This search looks among 9 crystals of three elements for one whose density equals 2.5 g/cm³, within 0.2 g/cm³. Candidates are calculated one after the other with SCAN+rVV10 in VASP 6.6.1. The candidates are listed below together with their mean atomic mass, which does not need to be calculated.

| candidate | structure | mean atomic mass (u) |
|---|---|---|
| LaHfN2 | R-3m | 86 |
| AlAgO2 | R-3m | 42 |
| CaHF | P-43m | 20 |
| Al3AsP2 | I-4m2 | 36 |
| CdSnAs2 | I-42d | 95 |
| BiVO4 | I4_1/amd | 54 |
| CdPbAs2 | I-42d | 117 |
| ScRhTe | half-Heusler | 92 |
| Mg2TeS | Cm | 52 |

Previous results for crystals of three elements point to a common trend, in which candidates with a higher mean atomic mass mostly have a higher density. This trend is used to pick the next candidate.

The search begins with Al3AsP2, which gives 2.9 g/cm³. Because the value is too high, the search turns to CaHF, which has a lower mean atomic mass (20 u). The calculation gives 2.5 g/cm³. The search is complete after two runs, because this crystal matches the target within the tolerance.